**Which of the crystals that contain manganese comes closest to the wanted volume per atom**

The goal is a crystal with a volume per atom of 10.2 Å³, within 0.5 Å³, from among 15 crystals that contain manganese. Each candidate is computed separately using PBEsol in VASP 6.6.1.

Known values of mean atomic mass for the candidates are listed below.

| candidate | structure | mean atomic mass (u) |
|---|---|---|
| MnGa2Pt4Re | R-3m | 145.1 |
| MnCoB | Pnma | 41.6 |
| TiMnN2 | P6_3/mmc | 32.7 |
| MgMn4O8 | R-3m | 28.6 |
| MnFe2CoNi2Pd2 | Pmmm | 69.5 |
| MnNi3N | P4/mmm | 49.0 |
| SrMn2Sb2 | P-3m1 | 88.2 |
| Mn2FePt | F-43m | 90.2 |
| MnZn4 | Im-3m | 63.3 |
| MnCoSb | I-4m2 | 78.5 |
| Mn2GaB | Pmn2_1 | 47.6 |
| MnCoNi2B4 | Pm | 34.3 |
| MnAu2GeS4 | I-42m | 81.2 |
| MnAl2W | P4/mmm | 73.2 |
| MnCrNi2As2 | P-62m | 62.4 |

Previous results for crystals that contain manganese relate the two properties. Those with a higher mean atomic mass mostly have a larger volume per atom, and this directs the choice. The search starts with MnAu2GeS4, which gives 20.9 Å³. The value lies above the target. Next comes MgMn4O8, which has a lower mean atomic mass, namely 28.6 u, and gives 10.3 Å³. The search is complete. This crystal is the one that was looked for.